The task is to find, among 16 crystals that contain lead, one with a mean nearest-neighbour distance of 1.99 Å (within 0.05 Å). Candidates are calculated one by one using r2SCAN+SOC in VASP 6.6.1.

Already known for all candidates is the mean atomic mass, listed below.

| candidate | structure | mean atomic mass (u) |
|---|---|---|
| PbTe | CsCl type | 167.40 |
| GePb | zinc blende | 139.91 |
| PbS | zinc blende | 119.63 |
| SnPbTe2 | P4/mmm | 145.28 |
| Sn3PbSeS3 | P4/mmm | 92.31 |
| Mg2Pb | antifluorite | 85.27 |
| MgPb4Te3Se2 | I-4m2 | 139.38 |
| PbTiO3 | P4mm | 60.61 |
| Pb2SeS | P4/mmm | 131.36 |
| PbTiO3 | cubic perovskite | 60.61 |
| PbSe | rock salt | 143.09 |
| PbS | rock salt | 119.63 |
| SiPbC2 | P-4m2 | 64.83 |
| Sn3PbS4 | Pm-3m | 86.45 |
| Sn3PbSe3S | P4/mmm | 104.04 |
| HfPbO3 | cubic perovskite | 86.74 |

The choice is guided by earlier results for crystals that contain lead. There, crystals with a higher mean atomic mass mostly had a larger mean nearest-neighbour distance. Candidate one is PbTe, which gives 3.45 Å. The last result sits above the target. Next comes PbTiO3 (P4mm), with its lower mean atomic mass of 60.61 u, and it gives 1.99 Å. That fits the target of 1.99 Å. The crystal is found after two runs.